### Finding the biaxial strain in the (0001) plane at which SrSn2As2 (R-3m) reaches a set maximum zone-centre phonon frequency without LO shift

This search looks for the biaxial strain in the (0001) plane at which the maximum zone-centre phonon frequency without LO shift of SrSn2As2 (R-3m) equals 203.98 cm⁻¹ within 0.80 cm⁻¹. Each run is a revPBE+D3(BJ) calculation in CP2K 2026.2. Only the following settings can be used for a run: -1.6, -0.8, 0, +0.8 and +1.6 %.

At 0 %, the first calculation yields 196.68 cm⁻¹. Too low so far. I need a second point to see the direction, and the run at +1.6 % gives 188.60 cm⁻¹. Drawing a straight line through the last two points, I expect the target at about -1.45 %. The run at -1.6 %, the nearest setting, gives 203.83 cm⁻¹. The value is within the tolerance, which completes the search in three runs.